Target maximum gap near the Fermi level: a search among point defects in crystals that contain aluminium

Which of 15 point defects in crystals that contain aluminium has a maximum gap near the Fermi level of 4.24 eV, within 0.10 eV? The maximum gap near the Fermi level is calculated for one candidate at a time, with PBE in the unnamed code. The distance to the site's neighbours of each candidate is known from earlier calculations. The table below lists them.

```
candidate    crystal structure                                              defect  mean distance to neighbours (Å)
GaAlAs2                    R3m                          Hg-doped, cell of 28 atoms                           2.6277
AlGaInN3                    Cm                          Ge-doped, cell of 36 atoms                           1.9249
Al2P3H3O9               P6_3/m                           N-doped, cell of 34 atoms                           1.6109
MnAl2O4                 spinel                          Fe-doped, cell of 56 atoms                           1.9954
TaAlN2O                     Cc                          Ti-doped, cell of 30 atoms                           1.9004
Y2Al2GaInN6                 P1                                              25% Ti                           1.9592
AlInAs2                   Ima2                          Cd-doped, cell of 32 atoms                           2.6483
GaAlN2                    R-3m                                            12.5% Ge                           2.1399
AlCuSeS                     Cm  25% Cl, −2.25% biaxial strain in the (11-20) plane                           2.8892
Al2InN3                   P3m1                                            11.1% Sn                           2.0786
AlInP2                   P-4m2                          Pb-doped, cell of 32 atoms                           2.7150
Al2AsP                   P-4m2                          Zn-doped, cell of 32 atoms                           2.4077
ScAlIn2N4                P-42m                                            12.5% Cd                           2.2483
Mg3AlGaO6                  R3m                           N-doped, cell of 44 atoms                           1.8578
Al6Sb3AsP2                  Cm                          Te-doped, cell of 48 atoms                           2.7945
```

Earlier results for point defects in crystals that contain aluminium show a trend. Those with a larger distance to the site's neighbours mostly have a smaller maximum gap near the Fermi level. This guides the choice of the next candidate.

Cd-doped AlInAs2 is calculated first. It gives 0.28 eV. The result is below the target. N-doped Al2P3H3O9 has a smaller distance to the site's neighbours (1.6109 Å) and is tried next. It gives 4.30 eV. The target was 4.24 eV. This crystal meets it. No further candidates are needed.